# Locating a wanted effective hole mass among crystals that contain germanium

The search covers 9 crystals that contain germanium and seeks an effective hole mass of 1.345 mₑ, within 0.100 mₑ, using PBEsol in VASP for one candidate after another. Earlier calculations give the minimum direct gap of each candidate, as the following table lists.

```
candidate	structure	minimum direct gap (eV)
CsGeI2Br	Pmm2	0.5
TiGe2SnO6	P4/mmm	1.9
SiGeP2O	Cc	1.2
Zr2SiGeO8	P3	4.7
GePbC2	P-4m2	0.4
Cs2GePbI6	Fm-3m	0.7
HfGeSn2P4	Cm	0.7
SiGeSn2O8	R3m	2.4
ScGe3H3O6	R3m	2.2
```

In earlier results for crystals that contain germanium, the effective hole mass is mostly larger when the minimum direct gap is larger. The candidates are chosen with this in mind.

1. Starting with CsGeI2Br, the search obtains 0.070 mₑ.
2. Too low. A candidate with a larger minimum direct gap follows, namely TiGe2SnO6 at 1.9 eV, and yields 1.317 mₑ.

The search ends here, after two runs, with this crystal as the answer.